The aim here is to find, among 15 crystals that contain strontium, one with a Debye temperature of 247 K to within 10 K. Each candidate is calculated in turn using HSE06 in the unnamed code.

The table below summarizes what earlier calculations give for the mean nearest-neighbour distance of each candidate.

```
candidate             structure  mean nearest-neighbour distance (Å)
SrCuAuGe2                 I-4m2                                2.703
Ba2SrCaLi4Bi4              C2/m                                3.056
SrIrAs                 P6_3/mmc                                2.712
SrO                   NiAs type                                2.567
SrMnSO6                    P312                                1.775
SrPbO3         cubic perovskite                                2.281
Sr2ZrPdO6                 Fm-3m                                2.143
SrCuPdGe2                 I-4m2                                2.678
Sr2MnO3                    Immm                                2.136
BaSrO2                    P-3m1                                2.642
SrTaNiAs2                 I-4m2                                2.661
SrNiF6                     R-3m                                1.877
Sr2NiCuAs2                P-6m2                                2.674
Sr4CaO5                    I4/m                                2.491
BaSr2CaSb2O                I4mm                                2.821
```

Earlier work on crystals that contain strontium suggests a helpful rule for them: where the mean nearest-neighbour distance is larger, the Debye temperature is mostly lower. This guides the choice. The first candidate is SrCuPdGe2, with a Debye temperature of 287 K. The last result is too high, which points to a crystal with a larger mean nearest-neighbour distance. For BaSr2CaSb2O, with 2.821 Å, we get 238 K. That settles it: this is the crystal the search set out to find.